At which share of O replaced by Se does the density of MgO (rock salt) reach 3.570 g/cm³, within 0.030 g/cm³? This is determined here through PET-OMAD-S calculations in UPET 0.3.1. Only the settings 0, 25, 75 and 100 % are accessible to the calculations.

The first run, at 25 %, gives 3.698 g/cm³. This is too high. As a single run does not show which direction to take, a second run is made at 0 %. It gives 3.566 g/cm³.

This meets the target within the tolerance. The search concludes after two runs. An interpolation between the runs places the exact value of 3.570 g/cm³ at approximately 0.8 %.